**Finding a wanted work function among films that contain germanium**

Among 14 films that contain germanium, you look for a work function of 4.067 eV, with a tolerance of 0.040 eV. The calculations run one by one in GPAW 26.7.0 with PBEsol. The following table shows, for each candidate, the mean nearest-neighbour distance that earlier calculations report.

```
candidate       crystal structure    film  mean nearest-neighbour distance (Å)
Co3Ge2(11-20)               P-6m2   7.7 Å                                2.331
Si5Ge4C(100)                 Imm2   7.5 Å                                2.186
VMoGe4(100)                P2_1/m  12.6 Å                                2.549
Ni2SiGe(010)               Pmc2_1  11.3 Å                                2.283
SnGeSiC(11-20)                R3m   9.3 Å                                2.059
GeC5(11-20)                  P3m1   6.9 Å                                1.556
MnAlGe(001)                P4/nmm  11.7 Å                                2.556
Zr2TaGe2(100)              P4/mbm   3.5 Å                                2.743
Ta3SiGe5(001)                  C2   6.7 Å                                2.648
NiGe(100)                    Pnma  10.7 Å                                2.343
GeSn(100)                    C2/m  10.8 Å                                2.707
HgGeSe2(100)               Pmn2_1   5.9 Å                                2.419
LaIrGe3(100)                 I4mm   8.8 Å                                2.572
TiNbGe2(100)                 Cmmm   7.2 Å                                2.609
```

For films that contain germanium, previous calculations show that mean nearest-neighbour distance and work function mostly move in opposite directions. A larger mean nearest-neighbour distance thus points to a smaller work function, and we choose accordingly. For VMoGe4(100), the first candidate, you obtain 4.758 eV. Since the value exceeds the target, Zr2TaGe2(100) comes next, with a larger mean nearest-neighbour distance of 2.743 Å. It gives 3.996 eV. A straight line through the two latest results reaches the target at a mean nearest-neighbour distance of about 2.725 Å. The best match left is GeSn(100) (2.707 Å), and it yields 4.471 eV. None of the untried candidates has a mean nearest-neighbour distance between 2.707 Å and 2.743 Å, the range that the results and the search rule point to. The search therefore ends without a match after three runs. The closest value comes from Zr2TaGe2(100): 3.996 eV.